The task is to find a crystal with a band gap of 5.860 eV, within 0.200 eV, among 13 crystals that contain lithium. Calculations run one by one with r2SCAN+D3(BJ) in the unnamed code. Known mean nearest-neighbour distances from earlier calculations, listed by candidate:

| candidate | structure | mean nearest-neighbour distance (Å) |
|---|---|---|
| LiNbO3 | R-3c | 1.9530 |
| LiAl | Fd-3m | 2.7225 |
| Na2Li2Ta3NbO12 | R3 | 1.9685 |
| LiHO | P4/nmm | 1.2851 |
| LiBiO2 | P-6m2 | 2.2691 |
| LiIn2AgTe4 | I-4 | 2.7526 |
| LiZnAuSn | F-43m | 2.8075 |
| Na7LiSe4 | P-43m | 2.8479 |
| LiTaO3 | R-3c | 1.9545 |
| Li2O | antifluorite | 1.9603 |
| LiIn2BiS2 | I-4m2 | 2.5376 |
| LiH3CO3 | Pna2_1 | 1.1969 |
| Li4MgZnSiGeO8 | Pm | 1.7843 |

Among crystals that contain lithium, a larger mean nearest-neighbour distance mostly goes with a smaller band gap. This is known from earlier results. The search uses it to pick candidates.

First: LiZnAuSn. Result: 0.000 eV.

The result is below the target. LiHO has a smaller mean nearest-neighbour distance (1.2851 Å) and is tried next. It gives 5.039 eV.

That is too low. Next comes a crystal with a smaller mean nearest-neighbour distance: LiH3CO3, at 1.1969 Å. It gives 5.861 eV.

This crystal fits. The search is complete after three runs.